Step by step: reaching a chosen density in Ta3VO10 (Amm2) by changing the biaxial strain in the (001) plane

Using PBEsol in the unnamed plane-wave code, we calculate the density of Ta3VO10 (Amm2) at several settings of the biaxial strain in the (001) plane, looking for the one that gives 5.375 g/cm³ within 0.010 g/cm³. Runs are available at -1.6, -0.8, 0, +0.8 and +1.6 % and at no other settings.

Starting at 0 %, the calculation returns 5.492 g/cm³. The value so far is too high. We know that stretching a crystal usually lowers its density, so the next setting to try is +0.8 %. It gives 5.432 g/cm³. A linear estimate from the last two runs points to about +1.56 %. The nearest setting available is +1.6 %, and there the result is 5.373 g/cm³. This result is close enough to the target, so the search stops after three runs.